## Picking a crystal with a set Debye temperature from crystals that contain zinc

The question is which of 13 crystals that contain zinc has a Debye temperature of 264.31 K, within 10.00 K. The Debye temperature is calculated with r2SCAN in the unnamed code, one candidate at a time. Here is the mean nearest-neighbour distance for each candidate, taken from earlier calculations:

| candidate | mean nearest-neighbour distance (Å) |
|---|---|
| Zn2SeO (P-4m2) | 2.1744 |
| NaScZn4As4 (P2/m) | 2.5475 |
| Mg3Zn2Hg3Se8 (Cmm2) | 2.5270 |
| Zn2Ge2SbP3 (C2) | 2.3812 |
| ZnGe2O5 (Cmcm) | 1.8558 |
| ZnCdPbO4 (Pmma) | 2.0623 |
| Mg2Zn2SeS3 (P3m1) | 2.3963 |
| ZnBeTeSe (P3m1) | 2.3464 |
| ZnFe2Co4Si (P4/nmm) | 2.4065 |
| ZnCo2Si (P4/mmm) | 2.3710 |
| Zn4TeSe3 (P3m1) | 2.4752 |
| Zn2Cd2SeS3 (P3m1) | 2.4207 |
| ZnHg2Te3 (Imm2) | 2.7143 |

For crystals that contain zinc, earlier results suggest that a larger mean nearest-neighbour distance usually comes with a lower Debye temperature, so the choice follows that trend.

The first candidate is ZnCdPbO4, and its Debye temperature comes out as 332.65 K. To bring the value down, Zn2SeO is next, as its mean nearest-neighbour distance is larger (2.1744 Å). The result is 321.60 K. With the last result too high, ZnBeTeSe follows (mean nearest-neighbour distance 2.3464 Å, which is larger), and it gives 306.53 K. Since the result is above the target, I picked Zn2Cd2SeS3, with a larger mean nearest-neighbour distance of 2.4207 Å, and got 255.16 K. It falls within the tolerance, so the crystal has been found.